The task: find, among 10 films with (11-20) faces, one with a surface energy of 2.11 J/m², to within 0.10 J/m². Each candidate is calculated separately with PET-OMat-S in UPET. Here is the mean nearest-neighbour distance for each candidate, taken from earlier calculations.

```
candidate        crystal structure   film  mean nearest-neighbour distance (Å)
MgCd2AsP(11-20)               P3m1  8.4 Å                                2.636
AlB2(11-20)                 P6/mmm  4.5 Å                                1.912
Hf4Al2CN(11-20)              P-3m1  4.8 Å                                2.302
ZnCdO2(11-20)                  R3m  5.1 Å                                1.975
TiAs(11-20)               P6_3/mmc  5.5 Å                                2.469
HfTiCN(11-20)                  R3m  9.4 Å                                2.091
BeSiP2(11-20)                  R3m  7.2 Å                                2.156
Si6GeC(11-20)                  R3m  3.7 Å                                2.121
NaBiS2(11-20)                 R-3m  4.1 Å                                2.595
V2C(11-20)               CdI2 type  4.3 Å                                1.962
```

Earlier results for films with (11-20) faces give a useful rule. A larger mean nearest-neighbour distance mostly comes with a lower surface energy. So the mean nearest-neighbour distance guides the choice. The first candidate is V2C(11-20). Its surface energy comes out at 3.26 J/m². The result is above the target. Next: a crystal with a larger mean nearest-neighbour distance, namely Hf4Al2CN(11-20) (2.302 Å). Result: 2.05 J/m². This crystal meets the target of 2.11 J/m². The search ends after two runs.